Our task concerns BN (wurtzite). We look for the strain along [1-100] under uniaxial stress at which its volume per atom is 5.90 Å³, within 0.01 Å³. The calculations use GFN1-xTB and run in tblite. Keep in mind that only a few settings are available. They are -2.4, -1.2, 0, +1.2 and +2.4 %.

The first run is at -1.2 %. It gives 5.85 Å³.

The current value is too low. Here the physics helps, since stretching a crystal usually gives it more volume. The next setting is therefore +1.2 %. It gives 5.96 Å³.

Draw a straight line through the last two runs. It reaches the target at about -0.1 %. The nearest available setting is 0 %, which gives 5.91 Å³.

This is within the tolerance. So the search stops here.